TaNbO5 (P2/m): mean nearest-neighbour distance as controlled by biaxial strain in the (010) plane

The question addressed here is what biaxial strain in the (010) plane gives TaNbO5 (P2/m) a mean nearest-neighbour distance of 1.942 Å, to within 0.001 Å. Each step is a calculation with PET-OMAD-S+D3(BJ), carried out in UPET. The available settings are limited to -1.5, -1, -0.5 and 0 %.

The first run, at 0 %, gives 1.947 Å. It is known that stretching a crystal usually moves its atoms apart. As the value at this point was too high, -1 % was chosen next and returned 1.937 Å. A straight line through the last two runs reaches the target at about -0.50 %. The nearest available setting is -0.5 %, which gives 1.942 Å. The result falls within the tolerance, which completes the search.